This search looks for the pressure that gives MgGa6Ir6 (P6/mmm) a lattice parameter c of 8.0295 Å. The tolerance is 0.0090 Å. Each run uses MACE-MPA-0 in MACE. Only 0, 4, 8 and 16 GPa can be used. Other settings are not available for runs.

The search starts at 0 GPa. The result is 8.1393 Å.

So far the result is too high. Since pressure usually shortens the lattice parameters, the search moves to 8 GPa. That run gives 8.0355 Å. The target is met. The search ends here, after two runs.